At which pressure does ScInN2 (P4/mmm) have a minimum direct gap of 0.800 eV, within 0.010 eV? This is determined with PBE calculations in Quantum ESPRESSO 7.5. The available settings are limited to 0, 1.5, 3 and 4.5 GPa. No other values can be run.

The first run, at 0 GPa, gives 0.729 eV. The opening run at the end of the available range fell short of the target. With one side excluded, 3 GPa is tried next. It gives 0.865 eV. A straight line through the last two runs reaches the target near 1.6 GPa. The nearest available setting, 1.5 GPa, gives 0.798 eV. The target is met within the tolerance, which ends the search.